This search examines 11 crystals of two elements for a volume per atom of 13.149 Å³, with a tolerance of 0.600 Å³. Each candidate is calculated individually with MACE-MPA-0, using MACE.

For all candidates, the mean atomic mass is available in advance, as shown below.

```
candidate     structure  mean atomic mass (u)
SiGe7             P-43m                 67.06
CoSb3              Im-3                106.05
Ni2Ir7            P-31m                162.55
ZnCu               R-3m                 64.46
Fe4Co              Fmmm                 56.46
B6O                R-3m                 11.55
AgSb3        Cu3Au type                118.29
Zn2Pt      antifluorite                108.61
CuPd2            I4/mmm                 92.13
CO2                  C2                 14.67
TaW3              Pm-3n                183.12
```

Earlier results for crystals of two elements show that those with a higher mean atomic mass mostly have a larger volume per atom. This guides the choice of candidates.

For CO2, the first candidate, the volume per atom comes out as 9.668 Å³.

As the result falls short of the target, the next candidate should have a higher mean atomic mass. Fe4Co, at 56.46 u, is chosen and yields 11.770 Å³.

A linear estimate from the last two results places the target near a mean atomic mass of 83.88 u. The nearest remaining candidate is CuPd2, with 92.13 u, which yields 14.388 Å³.

The last two results, joined by a straight line, point to a mean atomic mass of about 75.25 u. Calculation for the nearest remaining candidate, SiGe7 with 67.06 u, returns 22.884 Å³.

The value obtained for SiGe7 runs counter to the rule of thumb and lies further from the target. Other influences besides the mean atomic mass are thus at work, and the search goes on. Since the result is too high, the search moves to a lower mean atomic mass. The candidate ZnCu, whose mean atomic mass is 64.46 u, gives 13.093 Å³.

The target is met by ZnCu, whose calculated value is 13.093 Å³.